**Target band gap for CdF2 (fluorite) through adjustment of the thickness of a film with (111) faces**

The question here is at which thickness of a film with (111) faces the band gap of CdF2 (fluorite) reaches 3.03 eV, within 0.01 eV. We answer it with PBE calculations in the unnamed code. For this question the available settings are 9.5, 12.7, 15.8 and 19 Å. Intermediate values cannot be run.

We start at 19 Å and obtain 3.01 eV.

Since the first run, at the very edge of the range, fell short of the target, the search could only move one way. The run at 15.8 Å followed and returned 3.04 eV.

Since this is within the tolerance, we stop here.